Which of 10 crystals that contain tellurium has a minimum direct gap of 4.227 eV, within 0.100 eV? To find out, we calculate the minimum direct gap for one candidate after another with HSE06 in VASP. Structure relaxation was done separately with PBE before the calculations shown here.

We already have the mean atomic mass for all candidates, and it is listed here.

```
candidate    structure  mean atomic mass (u)
MgZn3HgTe5         R3m                105.90
CdHg2Te3          P3m1                149.40
Sb2Te2Se            Cm                115.54
Ge5Te4S         I4/mmm                 90.56
BaTiTe2H2         Pmm2                 73.74
Li3NbTe4O12         P1                 40.81
Mg4TeSe3           R3m                 57.72
GeSnTeSe            Cm                 99.48
MgTe          wurtzite                 75.95
Pb5Te4S         I4/mmm                157.85
```

Earlier results for crystals that contain tellurium show that those with a higher mean atomic mass mostly have a smaller minimum direct gap, and this guides which candidate to try next.

Starting with Ge5Te4S, the minimum direct gap is 0.286 eV.

Below target. A candidate with a lower mean atomic mass is taken: Li3NbTe4O12, mean atomic mass = 40.81 u, giving 4.274 eV.

This crystal meets the tolerance, and the search closes after two runs.